# Finding a set shear modulus among crystals of space group P6_3mc

Question: which of 12 crystals of space group P6_3mc has a shear modulus of 43.03 GPa, within 2.00 GPa? The shear modulus is calculated with MACE-MPA-0+D3(BJ) in MACE, one candidate at a time. Known mean nearest-neighbour distance, taken from earlier calculations, per candidate:

```json
[
  {"candidate": "YAlCO", "mean nearest-neighbour distance (Å)": 2.00},
  {"candidate": "HfSiC2", "mean nearest-neighbour distance (Å)": 1.97},
  {"candidate": "Cd4HgSe5", "mean nearest-neighbour distance (Å)": 2.66},
  {"candidate": "YInCO", "mean nearest-neighbour distance (Å)": 2.24},
  {"candidate": "In2SeS", "mean nearest-neighbour distance (Å)": 2.60},
  {"candidate": "YGaCO", "mean nearest-neighbour distance (Å)": 2.05},
  {"candidate": "MoTeSe", "mean nearest-neighbour distance (Å)": 2.60},
  {"candidate": "ZnHgSe2", "mean nearest-neighbour distance (Å)": 2.51},
  {"candidate": "YScCO", "mean nearest-neighbour distance (Å)": 2.16},
  {"candidate": "TiSiC2", "mean nearest-neighbour distance (Å)": 1.91},
  {"candidate": "MgZnSe2", "mean nearest-neighbour distance (Å)": 2.49},
  {"candidate": "In3AsP2", "mean nearest-neighbour distance (Å)": 2.57}
]
```

For crystals of space group P6_3mc, earlier results indicate that the shear modulus is mostly lower where the mean nearest-neighbour distance is larger. The search uses this to decide which candidate to try.

Starting with YGaCO gives a shear modulus of 71.00 GPa. That is too high. So the next candidate has a larger mean nearest-neighbour distance: YInCO, with 2.24 Å. It gives 52.68 GPa. Above the target. A larger mean nearest-neighbour distance is needed, so MgZnSe2 comes next, with 2.49 Å. Its result is 19.82 GPa. Status: no match. Expected mean nearest-neighbour distance range: 2.24 Å to 2.49 Å, from the results so far and the search rule. Untried candidates in this range: none. Closest result: YInCO, with 52.68 GPa.